Which of 10 point defects in crystals that contain aluminium has a defect formation energy of 3.4 eV, within 0.3 eV? Defect formation energy is calculated one candidate at a time with PBE in Quantum ESPRESSO.

The table gives the outward shift of the neighbours of each candidate, taken from earlier calculations.

```
candidate	crystal structure	defect	mean outward shift of neighbours (Å)
CaAl2Si2	P-3m1	Ca vacancy, +1% biaxial strain in the (0001) plane, cell of 29 atoms	-0.04
AlIn3O6	R3	In-on-Al antisite, cell of 40 atoms	0.17
AlInP2	R3m	In vacancy, cell of 27 atoms	-0.24
Ti2NbAl5	Pmm2	Al vacancy (site 5 of 5), −3% biaxial strain in the (100) plane, cell of 31 atoms	-0.02
NaAlO2	R-3m	Na vacancy, +1.2% biaxial strain in the (0001) plane, cell of 27 atoms	0.04
YSc2AlN4	P2	Y vacancy (site 1 of 2), cell of 31 atoms	0.09
AlIn3P4	Pmm2	Al-on-In antisite (site 1 of 2), cell of 32 atoms	-0.15
GaAlN2	P3m1	Al vacancy, cell of 35 atoms	0.24
LaYAl2O6	R32	La vacancy, cell of 39 atoms	0.07
Ba2NbAlO6	P4/mmm	O vacancy (next to 2 Nb), cell of 29 atoms	0.08
```

The choice is guided by earlier results for point defects in crystals that contain aluminium: where the outward shift of the neighbours is larger, the defect formation energy is mostly higher.

1. Beginning with the In-on-Al antisite in AlIn3O6, the result is 3.8 eV.
2. To bring the result down, the O vacancy in Ba2NbAlO6 was tried, having a smaller outward shift of the neighbours of 0.08 Å. It gives 5.5 eV.
3. Contrary to the guide, the O vacancy in Ba2NbAlO6 is further off. Outward shift of the neighbours alone does not set the result. Continuing. To bring the result down, the Al vacancy in Ti2NbAl5 was tried, having a smaller outward shift of the neighbours of -0.02 Å. It gives 2.2 eV.
4. Linear estimate from the last two results: outward shift of the neighbours about 0.02 Å. Closest remaining is the Na vacancy in NaAlO2, at 0.04 Å, giving 3.4 eV.

This crystal lies within tolerance of the target, and the search is complete.